The exercise asked which of 9 crystals of space group I4mm that contain sulfur had a mean nearest-neighbour distance of 2.7298 Å, within 0.0200 Å. The mean nearest-neighbour distance was calculated with MACE-MPA-0 in MACE, one candidate at a time.

We already had the mean atomic mass for all candidates, as shown in the table.

| candidate | mean atomic mass (u) |
|---|---|
| Sr3Zr2Te3S4 | 80 |
| Pb5Te2SeS2 | 143 |
| ZrPtGe3S7 | 61 |
| Ba2Ca2BiSbS | 103 |
| HfMoS5 | 62 |
| Sn5Te2SeS2 | 99 |
| Ge5Te2SeS2 | 76 |
| SnPb2Se2S | 121 |
| Ca3Zr2Te3S4 | 68 |

Earlier data on crystals of space group I4mm that contain sulfur showed a higher mean atomic mass mostly paired with a larger mean nearest-neighbour distance. The next candidate was chosen with this in mind.

Starting with ZrPtGe3S7, we found a mean nearest-neighbour distance of 2.4032 Å. Since the value was below the target, the search moved to a higher mean atomic mass with Sn5Te2SeS2, at 99 u, which gave 2.8693 Å. A straight line through the last two results put the target at a mean atomic mass of about 88 u. Of the remaining candidates, Sr3Zr2Te3S4 came nearest, at 80 u, and gave 2.7321 Å. This crystal met the target within the tolerance, and the search ended after three runs.